This section looks for the biaxial strain in the (0001) plane that gives SrHgO2 (R-3m) a strain normal to the plane of −0.77 %, within 0.08 %. All runs use PBEsol in Quantum ESPRESSO 7.5. Calculations are available only at -1.5, -0.75, +0.75 and +1.5 %.

The first run is at −0.75 %. It gives 0.41 %.

A result that is too high calls for a change of setting. The change is chosen because a crystal that is stretched in a plane usually gets thinner across it. +1.5 % is taken next. It yields −0.77 %. This is within the tolerance. The search ends here.